**Finding the strain along [100] under uniaxial stress that gives MgZn4CdO6 (Cm) the transverse strain we want**

For MgZn4CdO6 (Cm), we look for the strain along [100] under uniaxial stress that brings the transverse strain to 0.463 %, within 0.060 %. Each run uses r2SCAN in VASP. Here the calculations cover -1.5, -0.75, +0.75 and +1.5 % and no other settings.

Our first try is at -0.75 %, and it comes out at 0.285 %. Right now we are too low. Here the physics helps: a crystal that is stretched in one direction usually shrinks across it. That points us to -1.5 %, which gives 0.575 %. The target of 0.463 % falls between the results for -1.5 % and -0.75 %, two neighbouring settings, but neither result lands within the tolerance. The closer one is -1.5 %, at 0.575 %. If we draw a straight line between the two results, it reaches 0.463 % at about -1.21 %.